Matching a required volume per atom within a set of crystals that contain germanium

The question considered is which of 12 crystals that contain germanium reaches a volume per atom of 41.16 Å³, with a tolerance of 0.80 Å³. The volume per atom is computed candidate by candidate, with PBE in VASP. The following table gives the known mean atomic mass for all candidates.

| candidate | structure | mean atomic mass (u) |
|---|---|---|
| GeCO4 | F-43m | 24.8 |
| MgAg4Ge | P-6m2 | 88.1 |
| CdRh2GePb2 | Fmm2 | 134.2 |
| Ge3Sn5 | P-43m | 101.4 |
| CoPd5SiGe2 | Pm | 84.9 |
| Ge3Sn3Pb4 | Imm2 | 140.3 |
| Li4Fe2SiGe | P-3m1 | 30.0 |
| Si4Ge4SnC3 | Cm | 46.5 |
| GeSnPb8 | R3m | 184.9 |
| Ru4Si3Ge | R3 | 70.1 |
| DyMnGe | Pnma | 96.7 |
| ZrTa2Si4Ge2 | C2 | 79.0 |

The search draws on a tendency seen in earlier results for crystals that contain germanium, where those with a higher mean atomic mass mostly also have a larger volume per atom. For DyMnGe, the first crystal calculated, the volume per atom is 19.29 Å³. Since the result is below target, GeSnPb8 is chosen for its higher mean atomic mass of 184.9 u. It gives 41.06 Å³. After two runs, GeSnPb8 is found to meet the target, with 41.06 Å³.